Which of the crystals of four elements reaches a wanted band gap

Among 13 crystals of four elements, I search for a band gap of 1.41 eV within 0.07 eV, using WC in GPAW for one candidate after another.

The mean nearest-neighbour distance of each candidate is known from earlier calculations and is listed below.

```
candidate	structure	mean nearest-neighbour distance (Å)
SrGaGeH	P3m1	2.1337
SiGeSn2C4	P-4m2	2.0150
HfTi4NbC6	P3m1	2.1817
Ga4Sb2AsP	I-4	2.4652
ScGa2InO6	R3	2.0150
Y2GaInN4	P-42m	2.0983
YAlGa2N4	P-42m	1.9790
In2BAsP2	I-4m2	2.3306
BaZrAl2O6	P4/mmm	2.0006
Li2NbBiO6	R3	1.9787
GaIn2BiSb2	Imm2	2.7633
SrCu4PbO4	I-4m2	1.9620
Ca2CoWO6	Fm-3m	2.0808
```

In earlier results for crystals of four elements, the band gap mostly falls as the mean nearest-neighbour distance rises, so a larger mean nearest-neighbour distance points to a smaller band gap. I picked candidates on that basis.

The first candidate is HfTi4NbC6, with a band gap of 0.00 eV. Too low, so next comes SrCu4PbO4 with a smaller mean nearest-neighbour distance of 1.9620 Å, giving 1.34 eV. With this result, the search is complete. This is the crystal I was after.